## Looking through crystals of space group I-4m2 for the right minimum optical phonon frequency

Goal: find a crystal among 8 crystals of space group I-4m2 with a minimum optical phonon frequency of 19.6 cm⁻¹ ± 4.0 cm⁻¹. Each candidate gets its own PBEsol run in VASP 6.6.1.

For each candidate, the volume per atom from earlier calculations is as follows.

```
candidate  volume per atom (Å³)
AlB2AsP2                 14.984
Hg5SeS4                  26.199
In5AsP2N2                21.457
Al2GaAs2N                17.624
Mg2CdS3                  23.251
Sc2InN3                  14.631
Li2YInO4                 11.542
GaB2P3                   14.073
```

Guide for the choice: in earlier results for crystals of space group I-4m2, those with a larger volume per atom mostly have a lower minimum optical phonon frequency.

Starting with Al2GaAs2N, the calculated minimum optical phonon frequency is 71.5 cm⁻¹. The result is above the target, so the next candidate should have a larger volume per atom. Mg2CdS3 has 23.251 Å³ and comes out at 67.5 cm⁻¹. Too high. Going to a larger volume per atom, I picked Hg5SeS4 (26.199 Å³), which gives 18.6 cm⁻¹. This crystal fits the target of 19.6 cm⁻¹. The search ends here.